Target: a volume per atom of 13.950 Å³ for CoNi2RuSi8 (Cmmm), within 0.010 Å³, to be reached by adjusting the biaxial strain in the (001) plane. Runs use PBE in CP2K. Possible settings: 0, +0.75, +1.5 and +2.25 % only.

At 0 % the result is 13.648 Å³. Current result too low, and stretching a crystal usually gives it more volume, so the search moves to +1.5 %. Result: 13.846 Å³. The last two runs give a linear estimate of about +2.29 %. Nearest available: +2.25 %, with 13.947 Å³. Close enough to 13.950 Å³, and the search stops here.